I looked for a crystal among 15 crystals that contain gallium with a formation energy of -0.47 eV/atom, give or take 0.03 eV/atom. Each candidate was calculated in turn with PET-OMat-S+D3(BJ) in UPET. From earlier calculations I have the mean nearest-neighbour distance for every candidate:

| candidate | structure | mean nearest-neighbour distance (Å) |
|---|---|---|
| GaInSeS | P3m1 | 2.51 |
| AlGaIn2As2P2 | Cmm2 | 2.45 |
| AlGa2In3N6 | P3m1 | 2.00 |
| Al4GaAs5 | Imm2 | 2.45 |
| GaIn3Se4 | Pm | 2.59 |
| Sc2AlGaN4 | P4/mmm | 2.13 |
| Ga2S3 | Cc | 2.26 |
| Ga2Cu2SeS3 | Pc | 2.29 |
| AlGaIn2S6 | R3 | 2.42 |
| Ga3InAs4 | P-4m2 | 2.49 |
| GaInSb2 | R3m | 2.70 |
| Ga3AlN4 | P3m1 | 1.93 |
| Al2GaAsP2 | P3m1 | 2.37 |
| Ga2CdSiAs4 | I-42m | 2.42 |
| Ga7Sb3As3P | P1 | 2.47 |

The choice follows a trend seen earlier among crystals that contain gallium, where a larger mean nearest-neighbour distance mostly goes with a higher formation energy. I began with Ga3AlN4 and got -0.85 eV/atom. Too low. I moved to Ga2S3, whose mean nearest-neighbour distance is larger at 2.26 Å, and got -0.77 eV/atom. Since the result is below the target, I picked AlGaIn2As2P2, with a larger mean nearest-neighbour distance of 2.45 Å. Its result is -0.28 eV/atom. Drawing a straight line through the last two results points to a mean nearest-neighbour distance near 2.38 Å. I ran Al2GaAsP2, with 2.37 Å, and got -0.47 eV/atom. This is the crystal I was looking for, so the search ends here.